**Searching crystals that contain tin for a given band gap**

Which of 12 crystals that contain tin has a band gap of 2.004 eV, within 0.200 eV? To answer this, the candidates are calculated one at a time with HSE12 in VASP 6.6.1. Before these calculations, the structures were relaxed with HSE06. The mean atomic mass is already known for all candidates. It is given in the table below.

```
candidate    structure  mean atomic mass (u)
Zr2TiSnO8         C222                    40
ZnCuAgSnSe4         C2                    84
SnO2          P4_2/nmc                    50
ZnCuAgSnSe4        I-4                    84
ZnSnP2           I-42d                    62
SnO2            rutile                    50
ZnSnAsP            P-4                    72
ZrSnO4           I-4m2                    46
ZnSnAs2          I-42d                    83
Zr3SnO8          I-42m                    43
ZnCuAgSnSe4         P1                    84
ZrSn3O8          I-42m                    48
```

For crystals that contain tin, a higher mean atomic mass mostly goes with a smaller band gap. The search uses this as a guide.

The first candidate is ZnCuAgSnSe4 (P1). Its band gap comes out as 1.308 eV. This lies below the target. A crystal with a lower mean atomic mass is tried next: ZnSnAsP, at 72 u. The result is 1.429 eV. Since this is too low, ZnSnP2 is chosen next. Its mean atomic mass, 62 u, is lower. It gives 2.007 eV. The value is close enough to 2.004 eV. This crystal is therefore the answer.